The target is a volume per atom of 16.1 Å³, within 0.2 Å³. There are 9 crystals that contain molybdenum to choose from. Candidates are calculated one by one, using PBE in VASP.

The table lists the mean atomic mass of each candidate. These values are already known.

\begin{tabular}{lrr}
\hline
candidate & structure & mean atomic mass (u) \\
\hline
NbMo7N8 & P3m1 & 55 \\
Al6Co2Mo3 & P-1 & 52 \\
Hf2MoSiN4 & P4mm & 67 \\
Mn9Mo4As & P6\_3/mmc & 68 \\
WMoO6 & Amm2 & 47 \\
Hf2TiMoN4 & P4mm & 70 \\
AuMo2 & P-3m1 & 130 \\
WMo & CsCl type & 140 \\
Ti2TaRu4Mo & P4/mmm & 97 \\
\hline
\end{tabular}

Earlier results cover crystals that contain molybdenum. In them, the volume per atom is mostly larger where the mean atomic mass is higher. This helps decide which candidate to try. Start with Hf2MoSiN4. The calculation gives 11.0 Å³. This lies below the target. A higher mean atomic mass should help. WMo is taken next, with a mean atomic mass of 140 u. The result is 16.0 Å³. This is the crystal we were looking for.